**Finding the share of Ga replaced by In that gives Ga4Sb3P (Amm2) a target lattice parameter b**

The question is at which share of Ga replaced by In the lattice parameter b of Ga4Sb3P (Amm2) reaches 8.58 Å, within 0.03 Å. This is answered by calculations with PBEsol in VASP. The available settings are limited to 0, 25, 50, 75 and 100 %.

At 50 %, a value of 8.66 Å is obtained. As the result is too high and the direction is not yet clear from one point, 25 % was tried as well. This gives 8.58 Å. With this, the tolerance is satisfied and the search was stopped.